Which of 10 films that contain aluminium has a band gap of 4.4 eV, to within 0.2 eV? The band gap is obtained candidate by candidate from PBE calculations in CP2K.

From earlier calculations, the candidates have the following values of mean nearest-neighbour distance.

| candidate | crystal structure | film | mean nearest-neighbour distance (Å) |
|---|---|---|---|
| Al2Ni(11-20) | P-3m1 | 5.6 Å | 2.39 |
| AlN(001) | rock salt | 6.1 Å | 2.02 |
| AlNi(10-10) | R-3m | 6.3 Å | 2.44 |
| ScAl3O6(100) | – | 12 Å, Sc at the surface | 1.80 |
| Al2Ge2O7(001) | C2/c | 4.6 Å | 1.71 |
| Al4CoRu(11-20) | R-3m | 4.0 Å | 2.37 |
| KAlClF3(100) | – | 7 Å, Cl at the surface | 1.96 |
| ScAlGaN3(010) | Imm2 | 6.6 Å | 2.09 |
| AlNiCu(100) | I4mm | 5.8 Å | 2.44 |
| AlNi3Si2(001) | – | 8 Å, Al at the surface | 2.28 |

The choice of candidates rests on a trend seen in earlier results for films that contain aluminium, where a larger mean nearest-neighbour distance mostly comes with a smaller band gap.

The initial calculation, for AlNi(10-10), yields 0.0 eV. Since the result is too low, ScAl3O6(100) is chosen next for its smaller mean nearest-neighbour distance (1.80 Å). Its calculation yields 4.5 eV. This crystal is therefore the one sought, and the search ends.